CoNiRu2Si8 (Cm): finding the strain along [001] under uniaxial stress that gives a chosen mean nearest-neighbour distance

For CoNiRu2Si8 (Cm) I wanted the strain along [001] under uniaxial stress at which the mean nearest-neighbour distance reaches 2.3007 Å, within 0.0008 Å. I searched for it with PBEsol calculations in VASP 6.6.1. The available settings are -3, -2, -1 and 0 %. No runs are possible between or beyond these values.

The search began at -2 %, with a result of 2.2955 Å. The current value is too low. Stretching a crystal usually moves its atoms apart, so I chose -1 % as the next setting. It gave 2.3010 Å. Since this lies within the tolerance, no further runs were needed. The search took two runs in total.